Which of 10 crystals that contain niobium has a formation energy of -1.243 eV/atom, within 0.070 eV/atom? We calculate the formation energy for one candidate at a time with PBE in VASP 6.6.1. Known values of the mean nearest-neighbour distance from earlier calculations are given for all candidates in the table below.

```
candidate    structure  mean nearest-neighbour distance (Å)
TaNbP2          P4/mmm                                 2.53
TaNb4CN4          Amm2                                 2.23
KNaNbSe2          P3m1                                 2.83
NbMoSi2Ge2        F222                                 2.58
Ta2NbCrP4         Pmm2                                 2.45
ZrHfTaNb2N5       Imm2                                 2.21
Li2NbVO6           R-3                                 1.92
LaScTaNbO8         I-4                                 1.97
ZrTaNbS6          P3m1                                 2.54
LuNbPb2O6       P4/mmm                                 2.20
```

Earlier results for crystals that contain niobium show that those with a larger mean nearest-neighbour distance mostly have a higher formation energy. This guides the choice of the next candidate.

We start with NbMoSi2Ge2 and obtain a formation energy of -0.284 eV/atom. Since the value is above the target, the next choice is TaNb4CN4, whose mean nearest-neighbour distance is smaller at 2.23 Å. The result is -0.990 eV/atom. A straight line through the last two results puts the target at a mean nearest-neighbour distance of about 2.10 Å. Of those left, LuNbPb2O6 comes nearest (2.20 Å), and it gives -2.145 eV/atom. We need a higher value and therefore a larger mean nearest-neighbour distance. The next candidate, ZrHfTaNb2N5 (2.21 Å), yields -1.290 eV/atom. The search ends with this crystal, which meets the target after four runs.